Among 9 crystals that contain iodine, you look for a minimum direct gap of 1.26 eV, with a tolerance of 0.08 eV. The calculations run one by one in GPAW 26.7.0 with PBEsol+D3(BJ).

The following table shows, for each candidate, the volume per atom that earlier calculations report.

| candidate | structure | volume per atom (Å³) |
|---|---|---|
| Mg2PI | R3m | 28.134 |
| Ca2IN | R-3m | 21.238 |
| Ca2SbI | P3m1 | 35.943 |
| BaIF | P4/nmm | 26.789 |
| SrCaAsI | Pmm2 | 41.476 |
| BaCaAsI | Pmm2 | 44.501 |
| CaI2 | Pnnm | 37.648 |
| CsICl2 | R-3m | 31.651 |
| NaICl2 | R-3m | 27.101 |

Past results for crystals that contain iodine guide the search. In these crystals a larger volume per atom mostly means a smaller minimum direct gap.

First you compute Mg2PI and get 1.11 eV. Too low, so you choose BaIF, whose volume per atom is smaller at 26.789 Å³. The calculation gives 3.64 eV. The result lies above the target. You move to a larger volume per atom and pick NaICl2 (27.101 Å³), which yields 2.19 eV. None of the untried candidates has a volume per atom between 27.101 Å³ and 28.134 Å³, the range that the results and the search rule point to. The search therefore ends without a match after three runs. The closest value comes from Mg2PI: 1.11 eV.